This search finds the pressure that brings the mean nearest-neighbour distance of B2PN (P3m1) to 1.673 Å, with a tolerance of 0.001 Å. All runs were done with PBE+D3(BJ) in VASP. Only the settings 0, 2, 4 and 6 GPa can be used here, so any value in between has to be judged from these runs.

Starting at 0 GPa, we obtain 1.685 Å. The current value is too high, and pressure usually brings the atoms closer together. This points to 2 GPa as the next setting. The run gives 1.681 Å. Fitting a straight line to the last two runs gives about 6.0 GPa. The nearest available setting, 6 GPa, yields 1.673 Å. That result is close enough to the target, and the search ends.